B6PN5 (R3): choice of biaxial strain in the (0001) plane for a target minimum direct gap

At what biaxial strain in the (0001) plane does the minimum direct gap of B6PN5 (R3) reach 3.652 eV, within 0.030 eV? Calculations with revPBE in Quantum ESPRESSO 7.5 answer this. Structures were relaxed beforehand with PBEsol. Runs are available only at -3.6, -2.4, -1.2 and 0 %.

The first calculation is done at 0 %. It gives 4.037 eV.

The first run sat at the edge of the available settings. It came out too high. Settings on only one side are left to try. The run with −1.2 % gives 3.867 eV.

The next setting comes from a straight line through the last two runs, which gives about −2.7 %. The nearest available choice is −2.4 %. The run there gives 3.673 eV.

This is within the tolerance of the target. The search ends.